Determination of the biaxial strain in the (111) plane at which RuGe (P2_13) attains a prescribed strain normal to the plane

The aim is to identify the biaxial strain in the (111) plane for which the strain normal to the plane of RuGe (P2_13) equals 1.31 % to within 0.10 %. This is addressed by calculations with VASP at the PBE level. Runs are possible at -2, -1, +1 and +2 % only, and no other settings were considered.

Starting at +2 %, the calculation yields −1.13 %. The last value was found to be too low. This points to the side of −1 %, because a crystal that is stretched in a plane usually gets thinner across it, and a value of 0.64 % was obtained with that setting. The last two runs define a straight line that meets the target near −2.1 %. The closest setting that can be used is −2 %, which gives 1.34 %. Since the deviation from 1.31 % is within the tolerance, this setting was accepted and the search was terminated after three runs.